For Zn7Se3S4 (R3m), which biaxial strain in the (0001) plane gives a volume per atom of 21.634 Å³ within 0.050 Å³? Calculations with Stillinger-Weber in LAMMPS answer this. The calculations cover -2.4, -1.2, 0, +1.2 and +2.4 %. No other settings are available.

We begin at 0 % and get 21.077 Å³. It is known that stretching a crystal usually gives it more volume. The value is too low, so +1.2 % is the next setting. It gives 21.351 Å³. A straight line through the last two runs reaches the target at about +2.4 %. The nearest available setting is +2.4 %. It gives 21.623 Å³. This is within the tolerance. The search ends after three runs.

The runs above are summarized in the table below, oldest first.

| strain (%) | volume per atom (Å³) |
|---|---|
| 0 | 21.077 |
| 1.2 | 21.351 |
| 2.4 | 21.623 |